Candidates: 12 crystals that contain nitrogen. Wanted: a band gap of 0.53 eV, tolerance 0.02 eV. The band gap is computed candidate by candidate with LDA in FLEUR. The input structures had been relaxed with r2SCAN first. The mean atomic mass is already known for every candidate:

```
candidate   structure  mean atomic mass (u)
Al3BP2N2        P-4m2                  22.7
GaInN2           P3m1                  53.1
TaNbVN3           P-6                  61.1
Y2Sc5InN8        Cmmm                  39.3
YSc2In2N5        I4mm                  47.8
TiWN2            P3m1                  64.9
Ga3BP2N2        P-4m2                  38.7
Nb4AlSiN2       P-6m2                  56.8
LaY3N4          Pm-3m                  57.7
ZnWN2        P6_3/mmc                  69.3
Sc2AlIn3N6         Pm                  45.4
TaMoN2           Pmm2                  76.2
```

The search relies on earlier results for crystals that contain nitrogen. In these, the band gap is mostly smaller where the mean atomic mass is higher. The first candidate is TiWN2. Its band gap comes out as 0.00 eV. Too low. So the next pick has a lower mean atomic mass. YSc2In2N5, with 47.8 u, gives 0.54 eV. The target was 0.53 eV. This crystal meets it. No further candidates are needed.